# Identifying a crystal with a set effective hole mass among crystals of three elements

Which of 9 crystals of three elements has an effective hole mass of 1.6 mₑ, within 0.1 mₑ? We calculate effective hole mass for one candidate at a time, at the r2SCAN level with VASP.

For each candidate, the minimum direct gap from earlier calculations is shown below.

```
candidate         minimum direct gap (eV)
Mg5Zn2O7 (Immm)                       3.5
Mg4TeSe3 (P-43m)                      2.7
Sc5In3N8 (P3m1)                       1.2
LaTaO4 (Cmmm)                         3.2
NbGaO4 (I-4m2)                        2.5
WPbO4 (P2_13)                         4.9
Ga3AsP2 (Cm)                          1.5
Si6SnC7 (R3m)                         2.7
Al4SbAs3 (R3m)                        1.2
```

The choice of candidates relies on a trend from earlier results for crystals of three elements: a larger minimum direct gap mostly goes with a larger effective hole mass.

The first candidate, NbGaO4, gives an effective hole mass of 1.3 mₑ. Since the value is too low, Mg4TeSe3 is tried next, having a larger minimum direct gap of 2.7 eV. It yields 0.5 mₑ. With Mg4TeSe3, the rule of thumb based on minimum direct gap fails, and the result moves away from the target. The search continues. Next is Mg5Zn2O7, whose minimum direct gap of 3.5 eV is larger. Its result is 1.6 mₑ. This crystal is the one sought, and the search ends after three runs.